## Finding the pressure that sets the lattice parameter a of TiB2 (P6/mmm)

For TiB2 (P6/mmm), the lattice parameter a should be 3.0421 Å, within 0.0010 Å. Which pressure gives this? PBE calculations in SIESTA are used to find out. The available settings are 0, 1.5, 3 and 4.5 GPa, and no others.

Start at 4.5 GPa. The result is 3.0285 Å. The result is too low. Recall that pressure usually shortens the lattice parameters. We therefore try 3 GPa and get 3.0335 Å. Draw a straight line through the last two results. It meets the target near 0.4 GPa. So the next run is at 0 GPa, which gives 3.0442 Å. The results at 0 GPa and 3 GPa bracket the target. The next run is at 1.5 GPa, which lies in between. It gives 3.0387 Å. Settings 0 GPa and 1.5 GPa are neighbours. The target 3.0421 Å lies between their results. Neither result is close enough. 0 GPa comes closest, with 3.0442 Å. On a straight line between the two, the target is reached at about 0.6 GPa.